Determination of the biaxial strain in the (0001) plane at which Ga8As7P (P3m1) reaches a specified density

At which biaxial strain in the (0001) plane does the density of Ga8As7P (P3m1) come to 5.24 g/cm³, to within 0.01 g/cm³? Calculations with PBEsol in the unnamed plane-wave code are used to answer this. Calculations are available only at the following settings: -2.4, -1.6, -0.8 and 0 %.

A first calculation at 0 % returns 5.18 g/cm³. So far the result is too low. It is known that stretching a crystal usually lowers its density. The search therefore moves to -1.6 %, which yields 5.32 g/cm³. A linear estimate based on the last two results places the target near -0.69 %. The closest setting that can be used is -0.8 %, and it yields 5.25 g/cm³. The deviation from the target is within the tolerance, and the search stops here.

A complete list of the runs, arranged in the order in which they were made, is given in the table below.

| strain (%) | density (g/cm³) |
|---|---|
| 0 | 5.18 |
| -1.6 | 5.32 |
| -0.8 | 5.25 |